For Ga2TeSe (P-6m2), the pressure is varied until the lattice parameter a comes to 3.911 Å within 0.005 Å. Method: PET-OMat-S+D3(BJ), program: UPET 0.3.1. The available settings are limited to 0, 1, 2, 3 and 4 GPa.

Run 1, at 2 GPa: 3.889 Å. The value so far is too low. Since pressure usually shortens the lattice parameters, the next setting was taken on the side this indicates: 0 GPa, which gave 3.941 Å.

The linear estimate is about 1.2 GPa. Nearest setting: 1 GPa. Result: 3.914 Å. This meets the target of 3.911 Å within the tolerance. No further runs were made.